### Screening crystals of space group R-3m for minimum direct gap

Calculations with WC in SIESTA, carried out for one candidate at a time, are used to find which of 11 crystals of space group R-3m has a minimum direct gap of 0.5 eV within 0.1 eV.

The formation energy of every candidate is known from earlier calculations and is given in the following table.

```
candidate   formation energy (eV/atom)
Ba2SO                           -2.526
Ba2ZnB2O6                       -2.668
Sc5Ga2N7                        -1.754
KScO2                           -2.991
Sr3Bi2O8                        -1.741
KLaO2                           -2.810
Rb2LiLuCl6                      -2.244
HfSn3S8                         -0.736
NaSbSe2                         -0.691
KYO2                            -2.976
MgSnN2                          -0.561
```

Among crystals of space group R-3m, a higher formation energy has in earlier results mostly gone together with a smaller minimum direct gap, and the selection follows this relation.

1. Calculated first, KScO2 has a minimum direct gap of 4.1 eV.
2. The value lies above the target. The search therefore moves to HfSn3S8, with a higher formation energy of -0.736 eV/atom, and obtains 0.5 eV.

This crystal thus meets the target of 0.5 eV within the tolerance and ends the search after two runs.